## Finding the share of Ge replaced by Sn that gives GeSeS (P3m1) the right mean nearest-neighbour distance

At what share of Ge replaced by Sn does GeSeS (P3m1) arrive at a mean nearest-neighbour distance of 2.5146 Å, give or take 0.0050 Å? The search below answers this with PET-MAD-S 1.6+D3(BJ) calculations in UPET. Because runs can only be performed at 0, 33.3, 66.7 and 100 %, the question comes down to choosing among these settings.

At 33.3 %, the opening run comes out at 2.4987 Å. Too low, then. With just one result there is no telling which way to turn, so the search tries 0 % next and obtains 2.4683 Å. The last step went the wrong way, so the next run is made on the other side, at 66.7 %. It gives 2.5256 Å. In the end no setting hits the mark. The neighbouring settings 33.3 % and 66.7 % give results that bracket the target of 2.5146 Å, yet neither falls within the tolerance. The closer of the two is 66.7 %, at 2.5256 Å, and a straight line between the two results would reach the target at roughly 53 %.

Gathered in one place, the runs look like this, listed from first to last.

```
share replaced (%)  mean nearest-neighbour distance (Å)
33.3                                             2.4987
0                                                2.4683
66.7                                             2.5256
```